## A crystal with the chosen band gap among crystals of space group Cm

This entry searches 12 crystals of space group Cm for one with a band gap of 3.3 eV, allowing 0.1 eV. I calculate candidates in turn with HSE06, using VASP. The structures used here come from earlier relaxations with r2SCAN. The candidates and their known mean atomic masses are:

```
candidate      mean atomic mass (u)
Al2GaInO6                      33.5
Ge3Sb2Te3Se2S                  94.0
Zr2HfGeO8                      46.8
CaVAsO6                        29.1
Al3Ga3AsP5                     43.3
AlGa5As2N4                     48.5
BeCu2SiSeS3                    42.4
CaMg3Se4                       53.6
Cu2HgGeTeS3                    78.0
Mg2ZnCdSe2S2                   56.1
AlGa3Sb2P2                     67.7
Ga3InO6                        42.0
```

For crystals of space group Cm, earlier results suggest that a higher mean atomic mass mostly goes with a smaller band gap, and the choice of candidates follows this.

I start with AlGa5As2N4, which gives 0.0 eV. That is too low, so the next candidate should have a lower mean atomic mass: CaVAsO6, with 29.1 u. It gives 3.9 eV. A straight line through the last two results puts the target at a mean atomic mass of about 32.1 u. Of those left, Al2GaInO6 comes nearest (33.5 u). It gives 3.9 eV. Since the value is too high, a higher mean atomic mass is needed. Ga3InO6 has 42.0 u and gives 3.3 eV. So this is the crystal that fits the target of 3.3 eV. The search ends after four runs.